For NbReB (Fmmm), the strain along [001] under uniaxial stress is varied until the volume per atom is 12.682 Å³ within 0.006 Å³. All runs use SevenNet-l3i5 in SevenNet. Calculations can be run at -1.5, 0, +1.5 and +3 % only.

First run at +3 %: 12.770 Å³. So far the result is too high, and because stretching a crystal usually gives it more volume, the search moves to 0 %: 12.681 Å³. This meets the target within the tolerance. The search ends after two runs. Exactly 12.682 Å³ lies at about +0.03 %, by interpolation between runs.